We are looking for a crystal with a degree of spin polarisation near the Fermi level of 46.6 %, within 2.0 %, among 8 crystals of space group C2/m. The degree of spin polarisation near the Fermi level of each candidate is calculated with LDA in VASP, one by one.

Each candidate's mean atomic mass is known in advance, as the table shows:

```json
[
  {"candidate": "MnCoNi2", "mean atomic mass (u)": 58},
  {"candidate": "Co3Pd4", "mean atomic mass (u)": 86},
  {"candidate": "Ni6Pt", "mean atomic mass (u)": 78},
  {"candidate": "Fe7Ni", "mean atomic mass (u)": 56},
  {"candidate": "Cr3Fe2", "mean atomic mass (u)": 54},
  {"candidate": "Ni5Pd2", "mean atomic mass (u)": 72},
  {"candidate": "CoNi2Pd3", "mean atomic mass (u)": 83},
  {"candidate": "EuScAl8", "mean atomic mass (u)": 41}
]
```

The choice is guided by a pattern seen earlier in crystals of space group C2/m. Those whose mean atomic mass is higher mostly have a higher degree of spin polarisation near the Fermi level.

We start with Fe7Ni, which comes out at 8.9 %. The value lies below the target. A crystal with a higher mean atomic mass should help, so Ni5Pd2 (72 u) is next, giving 68.6 %. That is too high, so the next pick has a lower mean atomic mass: MnCoNi2, at 58 u. It gives 17.3 %. After three runs, the search comes up empty. Going by the results so far and the rule that guided the search, the crystal we want should have a mean atomic mass between 58 u and 72 u, yet none of the remaining candidates falls in that window. The closest result was that of Ni5Pd2, at 68.6 %.